**Selection among crystals that contain silicon by minimum direct gap**

The task is to find, among 12 crystals that contain silicon, one with a minimum direct gap of 1.8 eV ± 0.2 eV. The candidates are calculated one after another with HSEsol in the unnamed code. The crystal structures were relaxed beforehand with PBEsol. The mean atomic mass of each candidate is already known and listed below.

```
candidate         mean atomic mass (u)
Si3Ge5Sn2 (R3m)                     68
Si2C3 (R3m)                         18
TiSiC2 (P6_3mc)                     25
Ti2SiSnO8 (Cmm2)                    31
SiC (wurtzite)                      20
SiO2 (P3_221)                       20
Si2CO6 (C222)                       18
Si4Ge (R-3m)                        37
TiSi2O6 (C222)                      22
Si3N4 (P6_3/m)                      20
SiO2 (rutile)                       20
YAlSi2O7 (C2)                       26
```

For crystals that contain silicon, earlier results suggest that a higher mean atomic mass usually comes with a smaller minimum direct gap, so the choice follows that trend.

For Si2C3, chosen first, the result is 2.8 eV. The value is too high. Moving to a higher mean atomic mass, we calculate TiSi2O6, whose mean atomic mass is 22 u, and obtain 6.1 eV. The result for TiSi2O6 does not follow the rule of thumb, since it is further from the target. The mean atomic mass is only part of the picture, and the search goes on. A candidate with a higher mean atomic mass should bring the value down. The next one is Si4Ge, whose mean atomic mass is 37 u, and it gives 2.0 eV. Since this value is within the tolerance of the target, the crystal is the one sought, found after three runs.